For SiC (R3m), we search for the strain along [0001] under uniaxial stress that yields a band gap of 1.708 eV, allowing a deviation of 0.004 eV. Each trial is a calculation with PBEsol in VASP 6.6.1. The settings available for the runs are limited to 0, +0.75, +1.5 and +2.25 %.

Starting at +1.5 %, we obtain 1.679 eV.

This is too low, and a single run does not tell us which way to move, so a second run is made at +0.75 %. It gives 1.707 eV. With this result inside the tolerance, the search stops, having taken two runs in total.